Tuning the maximum zone-centre phonon frequency without LO shift of SrRu2O6 (P-31m) through the biaxial strain in the (0001) plane

To find the biaxial strain in the (0001) plane at which SrRu2O6 (P-31m) has a maximum zone-centre phonon frequency without LO shift of 661.62 cm⁻¹, within 2.00 cm⁻¹, a series of r2SCAN calculations was run in VASP 6.6.1. Only the settings -4.5, -3, -1.5 and 0 % were available for the runs.

The first run, at 0 %, gives 667.48 cm⁻¹. The opening run sat at one end of the available settings, and the value it produced was too high. The remaining candidates all lie on one side, so -1.5 % comes next. Its result is 656.04 cm⁻¹. Both neighbouring settings, -1.5 % and 0 %, miss the tolerance, although the target of 661.62 cm⁻¹ lies between their results. The search therefore reports -1.5 % as the closest, with 656.04 cm⁻¹. Interpolating linearly between the two results gives an estimate of about -0.8 %.